Screening crystals of space group P-4m2 for a chosen value of minimum direct gap

Which of these 9 crystals of space group P-4m2 has a minimum direct gap of 0.77 eV, within 0.10 eV? I answered this with PBE calculations in VASP, one candidate after another.

From earlier calculations I already have the mean nearest-neighbour distance for every candidate, listed below.

| candidate | mean nearest-neighbour distance (Å) |
|---|---|
| ScAlN2 | 1.982 |
| Mg3CdO4 | 2.025 |
| Zr2HfTiS8 | 2.517 |
| ScTaN2F2 | 2.027 |
| ScGaN2 | 2.029 |
| CdHgS2 | 2.577 |
| InAlSb2 | 2.751 |
| LuAlCdC2 | 2.332 |
| ScInN2 | 2.133 |

The choice is guided by earlier results for crystals of space group P-4m2, where a larger mean nearest-neighbour distance has mostly come with a smaller minimum direct gap. My first calculation is for Mg3CdO4. The result is 1.72 eV. Too high, so I move to a larger mean nearest-neighbour distance and pick LuAlCdC2 (2.332 Å). The result is 1.19 eV. Drawing a straight line through the two most recent results, the target corresponds to a mean nearest-neighbour distance of roughly 2.575 Å. Of the candidates left, CdHgS2 (2.577 Å) is nearest, and its result is 0.22 eV. The last two results define a straight line that reaches the target at a mean nearest-neighbour distance of about 2.438 Å. Of the candidates not yet calculated, Zr2HfTiS8 (2.517 Å) is closest, and its result is 0.36 eV. I am closing this search without a match. From the results so far and the rule that guided the search, the crystal I am looking for should have a mean nearest-neighbour distance between 2.332 Å and 2.517 Å, but none of the untried candidates falls in that range. The closest result was that of Zr2HfTiS8, at 0.36 eV.